One candidate at a time, calculations with PET-OMat-S in UPET determine the minimum optical phonon frequency until one of 9 crystals that contain gallium gives 52.4 cm⁻¹ within 3.0 cm⁻¹.

Earlier calculations provide the bulk modulus of every candidate. The table shows these values.

| candidate | structure | bulk modulus (GPa) |
|---|---|---|
| YGaIn3N5 | R3m | 120 |
| Ga3P2N | P3m1 | 87 |
| Ga2InSbAs2 | P3m1 | 46 |
| Sc4GaN5 | C2/m | 192 |
| Al2GaPN2 | P2_1 | 135 |
| GaPt2Sb | Pmn2_1 | 126 |
| ScHfGaAu | F-43m | 106 |
| Ga2In3Sb3As2 | Imm2 | 43 |
| AlGa3InAs5 | R3m | 58 |

For crystals that contain gallium, earlier results link a higher bulk modulus to a higher minimum optical phonon frequency in most cases. The choice of the next candidate follows this trend.

1. Sc4GaN5 comes first and gives 102.0 cm⁻¹.
2. That is too high, so the next candidate has a lower bulk modulus: YGaIn3N5, with a bulk modulus of 120 GPa. It gives 41.8 cm⁻¹.
3. The last two results, joined by a straight line, point to a bulk modulus of about 133 GPa. Al2GaPN2 (135 GPa) lies nearest and gives 139.8 cm⁻¹.
4. By a linear estimate, the target corresponds to a bulk modulus of about 122 GPa. Of the candidates left, GaPt2Sb with 126 GPa comes closest and returns 51.0 cm⁻¹.

This matches the target of 52.4 cm⁻¹, and the search ends after four runs.